# Screening films that contain bismuth for a target work function

Here the question is which of 15 films that contain bismuth reaches a work function of 4.313 eV, give or take 0.060 eV. The work function is computed for one candidate at a time, with PBE in Quantum ESPRESSO 7.5.

From earlier calculations we already know the mean nearest-neighbour distance of every candidate, as the following table shows.

| candidate | crystal structure | film | mean nearest-neighbour distance (Å) |
|---|---|---|---|
| Ba2InBi(110) | Amm2 | 3.6 Å | 3.2929 |
| In2Bi(11-20) | P6_3/mmc | 11.0 Å | 3.2447 |
| SnBi(100) | I-4m2 | 12.4 Å | 3.1305 |
| Ca2Bi(100) | I4/mmm | 12.1 Å | 3.2433 |
| CuAuSnBi(11-20) | P3m1 | 6.7 Å | 2.7052 |
| YBi(001) | rock salt | 9.5 Å | 3.1051 |
| CaZrBi2(11-20) | R-3m | 6.5 Å | 3.0267 |
| PbBi(110) | P4/mmm | 15.0 Å | 3.4331 |
| ZnRh2Bi(10-10) | – | 7 Å, Zn at the surface | 2.6131 |
| BiSb(010) | P2_1/m | 4.5 Å | 2.9736 |
| In2BiP(100) | – | 10 Å, P at the surface | 2.7568 |
| VMnBi2(11-20) | P-3m1 | 8.4 Å | 2.7863 |
| Ga2InBi3(100) | I-4m2 | 9.3 Å | 2.8140 |
| InBi(100) | – | 10 Å, Bi at the surface | 3.1762 |
| SnPbBi2(11-20) | P3m1 | 10.1 Å | 3.1155 |

We can use a trend from earlier results for films that contain bismuth: those with a larger mean nearest-neighbour distance mostly show a smaller work function.

1. First, Ca2Bi(100) is calculated, with a result of 3.028 eV.
2. The value is too low. CuAuSnBi(11-20), whose mean nearest-neighbour distance is smaller at 2.7052 Å, comes next and gives 4.438 eV.
3. A linear estimate from the last two results places the target near a mean nearest-neighbour distance of 2.7529 Å. The nearest remaining candidate is In2BiP(100) (2.7568 Å), which yields 4.334 eV.

With this result inside the tolerance, the search stops here, after three runs.